# Volume per atom of Pb6SeS5 (P-3m1) tuned by biaxial strain in the (0001) plane

Task: find the biaxial strain in the (0001) plane at which the volume per atom of Pb6SeS5 (P-3m1) reached 28.410 Å³, within 0.060 Å³. Calculations were run with PBE in VASP. Runs were possible only at 0, +1.5, +3 and +4.5 %.

Started at 0 %. Result: 27.580 Å³.

Since the value was too low and stretching a crystal usually gives it more volume, the setting was moved to +3 %. That run gave 28.376 Å³. The result lay within the tolerance, so the search stopped there.